This search targets a density of 5.44 g/cm³ (within 0.40 g/cm³) among 14 crystals of three elements. I calculate candidates one by one with PBEsol in Quantum ESPRESSO.

The following table lists the mean atomic mass of all candidates, which is known beforehand.

```
candidate,structure,mean atomic mass (u)
Rb4RuS4,P-43m,63
Cs4Au6S5,P31m,125
MgZn2O3,I-4m2,34
MoSi2C3,P3m1,31
ZrNbC,R3m,65
CaSnO3,cubic perovskite,41
HfNbN2,R-3m,75
AlCoAg2,P3m1,75
Mn3InN,Pm-3m,59
HfPt4Si3,Pm,130
YTlAu2,Heusler,172
Al3AuRu2,P4/mmm,80
W5MoN6,P3m1,92
TiNbO4,I-4m2,34
```

In earlier results for crystals of three elements, candidates with a higher mean atomic mass mostly showed a higher density. I choose the next candidate accordingly. The first candidate is HfNbN2, for which I obtain 11.36 g/cm³. With the result above the target, I move to MoSi2C3, whose mean atomic mass of 31 u is lower. The calculation gives 4.71 g/cm³. The value lies below the target, so I select CaSnO3, with a higher mean atomic mass of 41 u. I find 5.28 g/cm³. The value agrees with 5.44 g/cm³ within the tolerance, so this crystal is the answer to the search.